The band gap of SnS2 (I-42d) as a function of share of Sn replaced by Si

The aim is to find the share of Sn replaced by Si that brings the band gap of SnS2 (I-42d) to 2.271 eV within 0.008 eV, using PBE calculations performed in VASP. The available runs are restricted to the settings 0, 25, 50, 75 and 100 %.

A first calculation at 100 % gives 3.291 eV. Because the initial run was made at the extreme setting and its value was too high, the search could continue in one direction only. At 75 % the value is 2.272 eV. This meets the target within the tolerance, and the search is concluded.